# Choice of a crystal with a prescribed ionisation energy from sheets that contain sulfur

Among 12 sheets that contain sulfur, one with an ionisation energy of 6.973 eV, within 0.050 eV, was sought by calculating candidates in sequence with VASP and HSEsol. The geometry of each crystal comes from a prior relaxation with PBE+D3(BJ).

I list below the band gap of the candidates, as known from earlier calculations.

| candidate | form | band gap (eV) |
|---|---|---|
| GaInS2 | 2 layers | 2.413 |
| ZrS2 | parallel, S over S | 1.728 |
| SnSeS | 2 layers | 1.448 |
| WSeS | 4 layers | 1.324 |
| TiS3 | 2 layers | 1.078 |
| SnS2 | 3 layers | 2.064 |
| PtS2 | 5 layers | 0.746 |
| In2SeS | 2 layers | 2.004 |
| Bi2S2O | 2 layers | 0.878 |
| HfSeS | single layer | 1.409 |
| HfTiS4 | single layer | 1.090 |
| ZrHfS4 | 2 layers | 1.740 |

Earlier results for sheets that contain sulfur show that those with a larger band gap mostly have a higher ionisation energy, and I used this to guide the choice.

A first calculation for Bi2S2O gave 5.395 eV. With the result too low, a larger band gap was called for, and SnS2 (2.064 eV) came next, giving 7.280 eV. I estimated the required band gap at about 1.871 eV with a straight line through the last two points. ZrHfS4, at 1.740 eV, was the closest match left and gave 6.932 eV. Its value matches the target of 6.973 eV within the tolerance, so this is the crystal I was looking for.